We search 9 crystals of space group P4_2/mnm for one whose formation energy equals -0.849 eV/atom within 0.080 eV/atom. Each candidate requires a calculation with PBE, carried out in VASP.

The mean nearest-neighbour distance of each candidate is known from earlier calculations and is listed in the following table.

```
candidate  mean nearest-neighbour distance (Å)
SnO2                                      2.09
GeO2                                      1.90
CuBi2O6                                   2.08
CaNb2Se6                                  2.55
MoO2                                      2.01
SiO2                                      1.78
Ta2VO6                                    2.01
VO2                                       1.93
In3Ru                                     2.70
```

Earlier results for crystals of space group P4_2/mnm show that those with a larger mean nearest-neighbour distance mostly have a higher formation energy. This guides the choice of the next candidate. The search opens with MoO2. Its formation energy is -1.779 eV/atom. Too low. We move to a larger mean nearest-neighbour distance and take CaNb2Se6, whose mean nearest-neighbour distance is 2.55 Å. The result is -0.809 eV/atom. This agrees with the target of -0.849 eV/atom within the tolerance, which identifies the crystal sought after two runs.